My goal was to find, among 12 crystals that contain aluminium, one whose bulk modulus comes to 36.7 GPa within 2.0 GPa. I ran PBE+D3(BJ) calculations in the unnamed plane-wave code for one candidate at a time. From earlier calculations, the volume per atom of each candidate is already known:

```
candidate            volume per atom (Å³)
Al2SeS2 (P-3m1)                     21.99
Al4Se3S (P3m1)                      23.77
Al3Ga5Se8 (P3m1)                    24.47
Al4B4As3PN4 (P-6m2)                 14.70
Ba2NbAlO6 (Fm-3m)                   12.68
AlSbTeSe2 (R3m)                     25.34
Al8Se5S3 (P3m1)                     23.36
Al2TeSe (R3m)                       27.37
Al4B4AsP3N4 (P-6m2)                 14.28
AlGa2In3Se6 (Cm)                    24.22
Li3Al2GaS6 (C2)                     18.50
AlGaTe2 (P3m1)                      30.14
```

I chose with one rule in mind: for crystals that contain aluminium, earlier results show the volume per atom and the bulk modulus mostly move in opposite directions, so a larger volume per atom points to a lower bulk modulus. I began with Al4Se3S and found a bulk modulus of 31.5 GPa. That was too low. I tried Al2SeS2 next, with a volume per atom of 21.99 Å³, which is smaller, and found 36.9 GPa. That makes this the crystal I was after, matching 36.7 GPa closely enough.